## Selecting from films that contain magnesium a crystal with a wanted surface energy

Find, among 11 films that contain magnesium, one with a surface energy of 0.58 J/m² within 0.04 J/m². Each candidate is calculated in turn with MACE-MPA-0+D3(BJ) in MACE 0.3.16. Start from mean nearest-neighbour distance, known for each candidate from earlier calculations.

| candidate | crystal structure | film | mean nearest-neighbour distance (Å) |
|---|---|---|---|
| MgTi2O5(001) | Cmcm | 5.1 Å | 1.8235 |
| MgZnSeS(11-20) | P3m1 | 10.1 Å | 2.3798 |
| Mg3Se2S(11-20) | P3m1 | 4.1 Å | 2.4398 |
| SrMg2CO(11-20) | P3m1 | 5.6 Å | 2.1923 |
| Mg2Pt3O8(0001) | R-3m | 14.5 Å | 2.0275 |
| MgZnSe2(11-20) | P3m1 | 4.1 Å | 2.4224 |
| Mg3CdO4(010) | Cm | 6.7 Å | 1.9644 |
| MgTiO3(11-20) | R3c | 7.6 Å | 1.8850 |
| Mg2Zn3O5(100) | C2/m | 13.6 Å | 2.0764 |
| MgS(10-10) | P6_3mc | 10.5 Å | 2.3718 |
| Mg2ZnCd2S5(100) | Imm2 | 6.0 Å | 2.4057 |

Use the trend found earlier for films that contain magnesium: a larger mean nearest-neighbour distance mostly means a lower surface energy.

Calculating Mg2ZnCd2S5(100) first yields a surface energy of 0.69 J/m². This is too high, so a crystal with a larger mean nearest-neighbour distance comes next: Mg3Se2S(11-20), with a mean nearest-neighbour distance of 2.4398 Å. It gives 0.57 J/m². The search ends here: this crystal is the one sought, after two runs.